The question is which of 10 crystals that contain manganese reaches a mean nearest-neighbour distance of 2.58 Å, within 0.01 Å. I compute the candidates one by one with MACE-MPA-0 in MACE 0.3.16. The mean atomic mass of each candidate is already known and is listed below.

```
candidate	structure	mean atomic mass (u)
Mn3Al	Fm-3m	47.95
MnCd3Te4	Pmm2	112.82
MnFe2Ni6Pt3	Pmm2	92.00
LiMnF3	Pccn	23.77
MnCo2Ni4Pt	I4/mmm	75.33
VMn	CsCl type	52.94
Na2MnSnTe4	Cm	91.25
NbMnAlCo	F-43m	58.44
MnCo4Ni2Pt	I4/mmm	75.39
Mn2Ni5Pt	Cmmm	74.80
```

In earlier results for crystals that contain manganese, the mean nearest-neighbour distance mostly rises with the mean atomic mass, so a higher mean atomic mass points to a larger mean nearest-neighbour distance. I picked candidates on that basis.

For MnCd3Te4, the first candidate, I get 2.82 Å.

Since the value is above the target, I choose Na2MnSnTe4, whose mean atomic mass is lower at 91.25 u. Its result is 2.96 Å.

The result for Na2MnSnTe4 moved away from the target, against the rule of thumb, so the mean atomic mass is not all that counts. I continue the search. To bring the value down, I pick Mn3Al, with a lower mean atomic mass (47.95 u), and get 2.49 Å.

A linear estimate from the last two results points to a mean atomic mass near 56.24 u. The closest remaining candidate is NbMnAlCo, at 58.44 u, which gives 2.58 Å.

It matches the target of 2.58 Å, so the search ends with this crystal.